### Locating the biaxial strain in the (0001) plane that yields a desired in-plane stress for SnSe2 (CdI2 type)

For SnSe2 (CdI2 type), we vary the biaxial strain in the (0001) plane until the in-plane stress matches -1.27 GPa to within 0.20 GPa, calculated with MACE-MPA-0+D3(BJ) in MACE. The accessible settings are restricted to -2, -1, +1 and +2 %.

A first calculation at +2 % returns 2.11 GPa. The value obtained so far is too high. It is known that more stretching needs more tensile stress, so the search moves to -1 % and obtains -1.23 GPa. This value falls inside the tolerance, which concludes the search.